Screening of crystals that contain nickel for bulk modulus

The search seeks, among 8 crystals that contain nickel, one with a bulk modulus of 23 GPa to within 3 GPa, calculating each candidate in turn with PBE in the unnamed plane-wave code.

For each candidate, the volume per atom from earlier calculations is as follows.

| candidate | structure | volume per atom (Å³) |
|---|---|---|
| Rb2NiO2 | I4/mmm | 23.737 |
| Y2NiPtSb2 | P-4m2 | 22.884 |
| Ni3PtGe4 | Pm | 14.553 |
| Ti2NiIrGe2 | Pmn2_1 | 14.858 |
| Cd3Ni3Au2 | Pmmm | 16.031 |
| HfCoNiSi2 | I-4m2 | 13.558 |
| TiNiO3 | R-3 | 10.225 |
| Ni2RuSi6 | Immm | 13.939 |

For crystals that contain nickel, earlier results indicate that the bulk modulus mostly falls as the volume per atom rises: a larger volume per atom usually means a lower bulk modulus. This informs the selection.

The first calculation, of Y2NiPtSb2, yields 94 GPa. Too high, so the search turns to a larger volume per atom, choosing Rb2NiO2 (23.737 Å³), which gives 24 GPa. This crystal is therefore the one sought, and the search ends.